Si4GeSnC4 (P3m1): matching a target density by varying the biaxial strain in the (10-10) plane

The task was to set the biaxial strain in the (10-10) plane so that Si4GeSnC4 (P3m1) had a density of 4.365 g/cm³, within 0.010 g/cm³. Calculations with PBEsol in GPAW answered it. The available settings were -2, -1, 0, +1 and +2 %. No others could be used.

First we tried 0 %. That gave 4.449 g/cm³. Stretching a crystal usually lowers its density. The value so far was too high, so this fixed the side to search. We ran +1 % and obtained 4.389 g/cm³.

Still short of the target, but in the right direction. We continued to +2 %, which gave 4.328 g/cm³. We stopped here. The neighbours +1 % and +2 % gave results on either side of the target of 4.365 g/cm³, but both fell outside the tolerance. The closer was +1 %, at 4.389 g/cm³. Interpolating linearly between them gave roughly +1.4 %.